Which of the 14 crystals of space group C2/m has a Young's modulus within 10.0 GPa of 394.5 GPa? I calculated the candidates in turn with PET-OMAD-S, using UPET. From earlier calculations, the mean nearest-neighbour distance is already available for all candidates:

```
candidate   mean nearest-neighbour distance (Å)
ScAlInN3                                   2.12
Pb6Te5Se                                   3.16
W3Mo2Si10                                  2.59
Hf2Nb5N7                                   2.18
WSnTeSe3                                   2.60
In2PdPt                                    2.78
Ge4C                                       2.10
CaLaAg4Ge4                                 2.67
TaNbGa6                                    2.67
BaSrAl8                                    2.81
Hf3Ti2WN6                                  2.16
TaAl6W                                     2.68
Zr5CN4                                     2.27
Ta3NbC4                                    2.21
```

Among crystals of space group C2/m, a larger mean nearest-neighbour distance has generally gone together with a lower Young's modulus in earlier results. The selection here is guided accordingly. For the first candidate, TaAl6W, the Young's modulus comes out as 187.6 GPa. Too low, so Ta3NbC4 was next, as its mean nearest-neighbour distance of 2.21 Å is smaller. The result was 390.3 GPa. With this result, the crystal sought has been found, after two runs.